We searched 10 crystals of space group P4/mmm for a crystal whose longitudinal speed of sound equals 2.50 km/s to within 0.20 km/s, calculating one candidate at a time with PET-OMat-S+D3(BJ) in UPET 0.3.1.

The mean atomic mass was already known for every candidate and is listed below.

<table>
<tr><th>candidate</th><th>mean atomic mass (u)</th></tr>
<tr><td>CsNaPb2Br6</td><td>104.97</td></tr>
<tr><td>ScInN2</td><td>46.95</td></tr>
<tr><td>Rb2ICl</td><td>83.32</td></tr>
<tr><td>Sc2AlInN4</td><td>35.97</td></tr>
<tr><td>KAgBr2</td><td>76.69</td></tr>
<tr><td>K2CuCl4</td><td>40.51</td></tr>
<tr><td>K4SeS</td><td>44.57</td></tr>
<tr><td>YSc5N6</td><td>33.14</td></tr>
<tr><td>RbKIBr</td><td>82.84</td></tr>
<tr><td>Sc5InN6</td><td>35.30</td></tr>
</table>

Among crystals of space group P4/mmm, earlier results showed that the longitudinal speed of sound was mostly lower where the mean atomic mass was higher, and candidates were chosen accordingly.

Starting with KAgBr2, we obtained 2.96 km/s. The next candidate, RbKIBr, was chosen for its higher mean atomic mass of 82.84 u, because the previous value was too high. It gave 2.59 km/s. This matched the target of 2.50 km/s within the tolerance, so this crystal was the one being looked for.